Selecting among crystals that contain arsenic by mean nearest-neighbour distance

The aim here is to find which of 10 crystals that contain arsenic has a mean nearest-neighbour distance of 2.64 Å within 0.01 Å, calculating the mean nearest-neighbour distance with SevenNet-l3i5 in SevenNet for one candidate at a time.

The following table gives the known mean atomic mass of each candidate.

| candidate | structure | mean atomic mass (u) |
|---|---|---|
| ScTaIn2As2 | F222 | 101 |
| AlGa4SbAs4 | I-4m2 | 73 |
| GaIn2SbAs2 | P3m1 | 95 |
| Ga5InSb3As2P | Cm | 84 |
| NaBeAs | P6_3/mmc | 36 |
| BeGeAs2 | R3m | 58 |
| In4Sb2AsP | R3m | 101 |
| Al2AsP | F-43m | 40 |
| Mg6Sb3As | R-3m | 59 |
| ScAlGaInAs4 | Pm | 70 |

The choice of candidates was guided by a trend seen earlier for crystals that contain arsenic: where the mean atomic mass is higher, the mean nearest-neighbour distance is mostly larger as well.

1. Al2AsP is taken first, and its mean nearest-neighbour distance comes to 2.41 Å.
2. Since the result lies below the target, the next candidate has a higher mean atomic mass. It is ScAlGaInAs4, at 70 u, and it gives 2.54 Å.
3. Drawing a straight line through the last two points gives a mean atomic mass of roughly 93 u for the target, and the nearest remaining candidate, GaIn2SbAs2 (95 u), yields 2.63 Å.

That matches 2.64 Å within the tolerance, so this crystal is the one being looked for.